# Screening crystals of space group Amm2 for a set Young's modulus

The task: find, among 13 crystals of space group Amm2, a crystal whose Young's modulus comes within 10.00 GPa of 233.45 GPa. UPET computes one candidate after the other with PET-OMat-S. The table below shows the volume per atom of every candidate, taken from earlier calculations.

| candidate | volume per atom (Å³) |
|---|---|
| TaW2MoP4 | 14.91 |
| Ta2Co4Si3Ge | 13.08 |
| Ag2HgSnSe2S2 | 27.15 |
| Cu4Hg2GeSnS8 | 21.14 |
| FeNiCu5Pt | 12.31 |
| Mn2Fe5Co | 11.33 |
| LaZrGa2Pb2 | 25.77 |
| PdPt5Ge3 | 15.80 |
| Ti3CoPd2Ge3 | 15.17 |
| AlIn3BiAs3 | 30.40 |
| KHf2BiO6 | 14.38 |
| FePdB2 | 9.29 |
| FeCo2NiB4 | 7.87 |

Among crystals of space group Amm2, a larger volume per atom mostly goes with a lower Young's modulus, according to earlier results. The search uses this to pick its next candidate.

1. KHf2BiO6 goes first, with a Young's modulus of 180.06 GPa.
2. Too low. We turn to Mn2Fe5Co, whose volume per atom is smaller at 11.33 Å³, and obtain 206.98 GPa.
3. Drawing a straight line through the latest two points, we expect the target at a volume per atom of about 8.33 Å³. FeCo2NiB4, with 7.87 Å³, is the nearest choice and returns 350.62 GPa.
4. The last two results, joined by a straight line, suggest a volume per atom of about 10.69 Å³. Among those left, FePdB2 (9.29 Å³) fits best. Its result is 236.11 GPa.

With that, the search finds its crystal and ends.